**A screen of crystals of three elements by band gap**

To find which of 16 crystals of three elements reached a band gap of 3.2 eV, within 0.2 eV, candidates were calculated singly with AM05 in SIESTA 5.4.2.

Previous calculations supplied the starting point, namely the mean nearest-neighbour distance of each candidate, listed here.

| candidate | mean nearest-neighbour distance (Å) |
|---|---|
| Mg3ZnO4 (R-3m) | 2.1192 |
| La5AlO9 (P3m1) | 2.3108 |
| LaAlO3 (I4/mcm) | 2.0284 |
| ZnSnO3 (I4/mcm) | 2.0764 |
| InBO3 (R-3c) | 1.5468 |
| GeSn2C (P3m1) | 2.3409 |
| SrTiN2 (P4/nmm) | 2.0739 |
| La4SbAs3 (Pm-3m) | 3.1099 |
| Al2Ga3Sb5 (I-4m2) | 2.6695 |
| ZrSi3O8 (P3m1) | 1.6503 |
| LiCu3Si2 (P-3m1) | 2.3978 |
| Sc2Si2O7 (C2/m) | 1.7197 |
| BaAlSi (P-6m2) | 2.8370 |
| LiCu2Ge (Heusler) | 2.5135 |
| Si4Ge7Sn3 (R3m) | 2.4761 |
| MgZn2O3 (C222_1) | 1.9797 |

For crystals of three elements, earlier results suggested that a larger mean nearest-neighbour distance usually meant a smaller band gap, so the search followed that lead.

The search began with ZrSi3O8, which gave 5.1 eV. Too high, and the search moved to a larger mean nearest-neighbour distance, choosing Mg3ZnO4 (2.1192 Å), which gave 3.2 eV. This was the crystal in question, since its value lay within the tolerance of the target.